# The minimum direct gap across crystals of space group Pc and the search for a target value

The target is a minimum direct gap of 2.04 eV, within 0.20 eV, among 9 crystals of space group Pc. We evaluate the candidates singly with GLLB-SC in GPAW. We take the crystal structures as relaxed with PBEsol and do not relax them again.

The following table lists the mean atomic mass, known beforehand for every candidate.

| candidate | mean atomic mass (u) |
|---|---|
| HfTiO4 | 48.4 |
| PdPtBr4 | 103.5 |
| Fe2GeSeS2 | 54.6 |
| ZrHfO4 | 55.6 |
| SiGeO4 | 27.5 |
| NaInI2O6 | 48.8 |
| ZrTiO4 | 33.8 |
| Mg2GeSnN4 | 37.0 |
| PdPtI4 | 134.8 |

Earlier work on crystals of space group Pc shows the minimum direct gap mostly falling as the mean atomic mass rises, so candidates with a higher mean atomic mass are expected to have a smaller minimum direct gap.

The search starts with Fe2GeSeS2 and yields 0.58 eV. Too low. The next candidate, ZrTiO4, has a lower mean atomic mass (33.8 u) and yields 5.28 eV. A linear estimate from the last two results suggests a mean atomic mass of about 48.1 u. Among those left, HfTiO4 is nearest, at 48.4 u. Its result is 4.64 eV. The result exceeds the target. We therefore pick NaInI2O6, whose mean atomic mass is higher at 48.8 u, and obtain 2.03 eV. This crystal is the one the search looks for, so it ends here.